**Finding the share of Zr replaced by Ti that gives ZrHfCN (P3m1) a chosen mean nearest-neighbour distance**

What share of Zr replaced by Ti gives ZrHfCN (P3m1) a mean nearest-neighbour distance of 2.280 Å, within 0.005 Å? PBEsol calculations in VASP provide the answer. Calculations are available only at 0, 33.3, 66.7 and 100 %.

The first run, at 100 %, gives 2.187 Å. Too low at the end of the range: the first run leaves only one side to search. Running 33.3 % next gives 2.231 Å.

Right direction, not far enough: the next run, at 0 %, gives 2.283 Å. This is within the tolerance, so the search ends after three runs. Interpolating between the runs gives about 1.9 % for exactly 2.280 Å.